Which of 8 crystals of space group P-3m1 has an effective electron mass of 0.259 mₑ, within 0.020 mₑ? To answer this, candidates are calculated one after another with rSCAN in Quantum ESPRESSO 7.5. All structures used here had first been relaxed with r2SCAN.

Values of band gap from earlier calculations are collected for all candidates in the following table.

\begin{tabular}{lr}
\hline
candidate & band gap (eV) \\
\hline
KAgCl2 & 3.1 \\
Y2O3 & 4.7 \\
Cs2PtC2 & 1.3 \\
NaAgCl2 & 2.1 \\
La2O3 & 4.3 \\
CsAgCl2 & 3.1 \\
RbAgCl2 & 3.0 \\
K2PtC2 & 1.0 \\
\hline
\end{tabular}

For crystals of space group P-3m1, earlier results show that a larger band gap mostly goes with a larger effective electron mass, and the choice of candidates followed this trend.

1. The first candidate is Cs2PtC2, and its effective electron mass comes out as 0.328 mₑ.
2. The value lies above the target. The next candidate, K2PtC2, has a smaller band gap of 1.0 eV and gives 0.249 mₑ.

This crystal is therefore the one the search was looking for.